The target is a density of 12.49 g/cm³, with a tolerance of 0.30 g/cm³. There are 10 crystals of three elements to choose from. We calculate them one at a time, with PBEsol in VASP 6.6.1. The mean atomic mass does not need to be calculated. The table below gives it for every candidate.

```json
[
  {"candidate": "Mg3Ni8Pd", "structure": "P-4m2", "mean atomic mass (u)": 54.07},
  {"candidate": "Al5NiCu2", "structure": "Pmm2", "mean atomic mass (u)": 40.09},
  {"candidate": "IrRuGe2", "structure": "Pmn2_1", "mean atomic mass (u)": 109.64},
  {"candidate": "LiMoC2", "structure": "R-3m", "mean atomic mass (u)": 31.73},
  {"candidate": "SiGe6Sn3", "structure": "R3m", "mean atomic mass (u)": 82.00},
  {"candidate": "NaBiSe2", "structure": "P4/mmm", "mean atomic mass (u)": 97.48},
  {"candidate": "Ti4Nb3Al9", "structure": "P4/mmm", "mean atomic mass (u)": 44.56},
  {"candidate": "NbV3S8", "structure": "C2/m", "mean atomic mass (u)": 41.85},
  {"candidate": "Na3ClO", "structure": "Pm-3m", "mean atomic mass (u)": 24.08},
  {"candidate": "Nb2Co9W", "structure": "R3m", "mean atomic mass (u)": 75.00}
]
```

The mean atomic mass is a good guide here. For crystals of three elements, earlier results show that a higher mean atomic mass mostly means a higher density. We choose candidates with this in mind. Our first choice is NbV3S8. For it we obtain 4.24 g/cm³. This result is too low. So we pick a crystal with a higher mean atomic mass. We choose IrRuGe2, whose mean atomic mass is 109.64 u. It gives 12.37 g/cm³. This is the crystal we were looking for. The search stops here.